### Matching a wanted Young's modulus within crystals of space group C222 that contain gallium

Among 10 crystals of space group C222 that contain gallium, one with a Young's modulus of 272.24 GPa, within 2.00 GPa, is sought. Calculations use MACE-MPA-0 in MACE, for one candidate at a time. The following table lists the formation energy of the candidates. All values come from earlier calculations.

| candidate | formation energy (eV/atom) |
|---|---|
| AlGa2In3As4P2 | -0.31 |
| Nb2Al5Ga | -0.42 |
| Al4Ga2SbAs4P | -0.40 |
| Ga3In3As4P2 | -0.29 |
| Ga4B2SbAsP4 | -0.09 |
| GaInSb2 | 0.01 |
| AlGaInSb2As | 0.04 |
| BaCaAl2Ga6 | -0.37 |
| GaIn2Sb3 | -0.13 |
| AlGa5As6 | -0.37 |

Among crystals of space group C222 that contain gallium, earlier results link a higher formation energy to a lower Young's modulus in most cases. This guides the search.

The search begins with Ga4B2SbAsP4, which gives a Young's modulus of 79.51 GPa. The value falls short of the target. A lower formation energy is called for. Nb2Al5Ga has -0.42 eV/atom and gives 272.67 GPa. This is the crystal that was looked for. The search took two runs.